# Search over strain along [001] under uniaxial stress for a set uniaxial stress in ZnS (zinc blende)

The aim is to find the strain along [001] under uniaxial stress at which the uniaxial stress of ZnS (zinc blende) reaches 0.485 GPa, to within 0.100 GPa. Calculations with Stillinger-Weber in LAMMPS are used for this. The choice of setting is confined to -2, -1, +1 and +2 %.

The first run, at +2 %, gives 1.040 GPa.

Current value: too high. As more stretching needs more tensile stress, the search turns to −1 %, which returns −0.533 GPa.

Drawing a straight line through the last two results gives about +0.9 %, so the next run is at +1 %, the nearest setting. It gives 0.524 GPa.

This is within the tolerance, so the search ends.